## Adjusting the pressure to reach a target mean nearest-neighbour distance in HfSe2 (CdI2 type)

For HfSe2 (CdI2 type), we want to find the pressure at which the mean nearest-neighbour distance comes to 2.6422 Å, within 0.0010 Å. We answer this with calculations using PBE+D3(BJ) in GPAW. We cannot choose any setting we like here. The only ones we can run are 0, 1, 2 and 4 GPa.

Our first calculation is at 0 GPa, and the result is 2.6690 Å.

Let us use what we know from physics. The current value is too high, and pressure usually brings the atoms closer together. That points us toward 2 GPa, and the calculation gives 2.6548 Å.

The last two runs define a straight line, and that line reaches the target near 3.8 GPa. The closest setting on offer is 4 GPa. It gives 2.6423 Å.

With 2.6423 Å at 4 GPa, we have met the target of 2.6422 Å. The search took three runs.